We seek the biaxial strain in the (001) plane at which AlAuRu3B7 (Pm) has an in-plane stress of -2.53 GPa, to within 0.70 GPa, and we use PBEsol in VASP to find it. The calculations cover only the settings -2, -1, +1 and +2 %.

We begin at +1 % and obtain 3.42 GPa.

So far the value is too high. Given that more stretching needs more tensile stress, the search turns to -1 %, where the calculation yields -2.47 GPa.

The result is close enough to the target of -2.53 GPa, so no further run is needed.